**Finding the pressure that gives YScAlN3 (Amm2) the wanted mean nearest-neighbour distance**

Question: which pressure brings the mean nearest-neighbour distance of YScAlN3 (Amm2) to 2.128 Å, within 0.001 Å? We use PBEsol calculations in GPAW 26.7.0 to find out. You can run the calculation at 0, 4, 8 and 12 GPa, but at no other setting.

Run 1 is at 0 GPa. We get 2.132 Å.

The value so far is too high. Since pressure usually brings the atoms closer together, we move to 4 GPa. It gives 2.128 Å.

This lies within the tolerance. The search took two runs.